The question for K4ZnP2 (C222_1) is this: at which biaxial strain in the (001) plane does its mean nearest-neighbour distance come to 2.859 Å, within 0.001 Å? Calculations with PBEsol in GPAW 26.7.0 will tell us. We should keep in mind that runs are possible only at 0, +1.5, +3 and +4.5 %.

At 0 %, the first calculation gives a value of 2.827 Å.

We know that stretching a crystal usually moves its atoms apart. With the current value too low, this points us toward +3 %, and the run there gives 2.855 Å.

Since the last step helped but did not reach the target, we go further, to +4.5 %, where the calculation gives 2.861 Å.

Between the neighbouring settings +3 % and +4.5 % the result passes through the target of 2.859 Å, but neither of them lands within the tolerance. The best we can offer is +4.5 %, at 2.861 Å. A straight line through the two results suggests that the target corresponds to roughly +4.0 %.